We want the uniaxial strain along z at which the volume per atom of InP (zinc blende) comes to 26.57 Å³, give or take 0.04 Å³, and we are finding it with PBE in the unnamed code. For now, the set of settings we can run is limited to 0, +0.46, +1.82 and +3.12 %.

At 0 %, the starting point, the result is 26.46 Å³. Our current value is too low, and stretching a crystal usually gives it more volume. That tells us which side to search, so the next setting was +1.82 %, giving 26.94 Å³. From the last two points, a straight line hits the target at roughly +0.42 %. The closest setting on offer is +0.46 %, with a result of 26.58 Å³. This is close enough to the target of 26.57 Å³, and we stop after three runs.